Goal: a minimum direct gap of 0.86 eV for Ge6Te5Se (Cm), within 0.01 eV, by adjusting the biaxial strain in the (001) plane. Calculations: r2SCAN, GPAW. Runs are possible at -2, -1, 0, +1 and +2 % and at no other settings.

I began with 0 % and got 0.82 eV.

Since the result is too low and I could not yet tell which way to move, I tried +2 %: 0.86 eV. That is within the tolerance, so the search ends here.